**Picking a crystal by surface energy from films with (11-20) faces**

Target: a surface energy of 1.062 J/m² (tolerance 0.070 J/m²) among 11 films with (11-20) faces. I run r2SCAN in the unnamed code on one candidate after another.

The mean nearest-neighbour distance of every candidate is known from earlier calculations. I list them here.

| candidate | crystal structure | film | mean nearest-neighbour distance (Å) |
|---|---|---|---|
| CuSiAsS(11-20) | R3m | 5.6 Å | 2.21 |
| MgZn2Cd2Te5(11-20) | R3m | 4.5 Å | 2.65 |
| NiAs(11-20) | NiAs type | 9.1 Å | 2.33 |
| ZrWC2(11-20) | P-6m2 | 4.6 Å | 2.04 |
| GaInBiAs(11-20) | R3m | 6.6 Å | 2.57 |
| Al3As2P(11-20) | P3m1 | 9.9 Å | 2.39 |
| Y2ScGaN4(11-20) | R3m | 8.2 Å | 2.14 |
| AlInP2(11-20) | P3m1 | 6.0 Å | 2.38 |
| Mg2Hg2SeS3(11-20) | R3m | 10.5 Å | 2.46 |
| In2PN(11-20) | P3m1 | 5.8 Å | 2.21 |
| KHgAs(11-20) | P6_3/mmc | 4.5 Å | 2.75 |

In earlier results for films with (11-20) faces, mean nearest-neighbour distances and surface energies mostly move in opposite directions, a larger mean nearest-neighbour distance with a lower surface energy. That guides which candidate I try.

For MgZn2Cd2Te5(11-20), the first candidate, the surface energy is 0.241 J/m². Too low. I switch to a smaller mean nearest-neighbour distance, choosing Mg2Hg2SeS3(11-20) at 2.46 Å: 0.413 J/m². That is below the target. I move to a smaller mean nearest-neighbour distance and take NiAs(11-20) (2.33 Å), which gives 1.023 J/m². This is the crystal I was looking for, and the search ends after three runs.